**Searching crystals that contain bismuth for a given effective electron mass**

Using r2SCAN+rVV10 in the unnamed code, we calculate the effective electron mass of 15 crystals that contain bismuth one after the other until one reaches 0.245 mₑ within 0.020 mₑ.

The table below lists the minimum direct gap for every candidate, taken from earlier calculations.

| candidate | structure | minimum direct gap (eV) |
|---|---|---|
| LiBiBr2Cl2 | Cmmm | 3.3 |
| TaPb2BiO6 | Amm2 | 2.1 |
| Sr2TaBiO6 | Pmm2 | 2.5 |
| Bi4Sb2Te8S | C2/m | 0.4 |
| GeBi3SbS7 | P3m1 | 0.8 |
| GeBi3SbTe7 | P3m1 | 0.7 |
| Bi3SbTe5Se | Cm | 0.5 |
| LaBiS2O | P4/nmm | 1.1 |
| TaSn2BiO6 | Pmm2 | 2.0 |
| Y2Bi2Te3S3 | Pm | 0.9 |
| Li2BiSbO6 | R3 | 2.5 |
| TaPb2BiO6 | Pmm2 | 1.8 |
| Bi2Te3 | R-3m | 0.7 |
| KHf2BiO6 | I-42m | 2.9 |
| PbBi2Te4 | R-3m | 0.8 |

For crystals that contain bismuth, previous results indicate that minimum direct gap and effective electron mass mostly rise together, so that a larger minimum direct gap points to a larger effective electron mass. This serves as a guide in the search. The search starts with Bi4Sb2Te8S. Its effective electron mass is 0.123 mₑ. We are below the target and move to GeBi3SbTe7, whose minimum direct gap of 0.7 eV is larger. This gives 0.157 mₑ. Drawing a straight line through the two latest results, we expect the target at a minimum direct gap of roughly 1.5 eV. TaPb2BiO6 (Pmm2), with 1.8 eV, lies nearest among the rest. It yields 0.544 mₑ. A straight line through the last two results puts the target at a minimum direct gap of about 1.0 eV. Among the remaining candidates, Y2Bi2Te3S3 comes nearest (0.9 eV), and it gives 0.416 mₑ. The value lies above the target. We therefore choose GeBi3SbS7, with a smaller minimum direct gap of 0.8 eV, and obtain 0.252 mₑ. With this crystal the search reaches its goal. It takes five runs in all.